Of 11 crystals with the rutile structure, I want the one whose shear modulus is 47.33 GPa, within 3.00 GPa. Calculations with PET-OMat-S in UPET are done for one candidate at a time.

The volume per atom of each candidate is known from earlier calculations and is listed below.

| candidate | volume per atom (Å³) |
|---|---|
| RuO2 | 10.6 |
| SiO2 | 8.1 |
| FePb2 | 24.3 |
| TiO2 | 10.7 |
| CoF2 | 12.1 |
| MnF2 | 13.8 |
| NbO2 | 12.3 |
| ZrO2 | 13.1 |
| HfO2 | 12.7 |
| MgH2 | 10.2 |
| CoGe2 | 17.0 |

For crystals with the rutile structure, earlier results suggest that a larger volume per atom mostly goes with a lower shear modulus, and the choice of candidates follows this.

Starting with TiO2, the shear modulus is 110.51 GPa. Above target. The next choice is CoGe2, with a larger volume per atom of 17.0 Å³, giving 56.69 GPa. That is too high, so the next candidate should have a larger volume per atom: FePb2, with 24.3 Å³. It gives 32.90 GPa. Summary after three runs: the search found no crystal. With 47.33 GPa as the target, the search rule and the results in hand place the wanted volume per atom between 17.0 Å³ and 24.3 Å³, and no remaining candidate has a value there. The closest result was 56.69 GPa, for CoGe2.